# Finding the biaxial strain in the (0001) plane that sets the density of GeSn (R-3m)

For GeSn (R-3m), the biaxial strain in the (0001) plane is changed until the density is 5.42 g/cm³, within 0.01 g/cm³. All runs are done with GFN1-xTB in tblite. Only the values 0, +1, +2 and +3 % can be sampled in the calculations.

The search begins at 0 %, which gives 5.55 g/cm³. The value so far is too high. We know that stretching a crystal usually lowers its density. The next run therefore used +1 %. It gave 5.48 g/cm³.

A straight line through the last two runs reaches the target at about +1.9 %. The nearest available setting is +2 %, which gives 5.42 g/cm³. The result is within the tolerance, so the search stops. In total we made three runs.

All runs described above are listed below in the order they were made.

```
strain (%),density (g/cm³)
0,5.55
1,5.48
2,5.42
```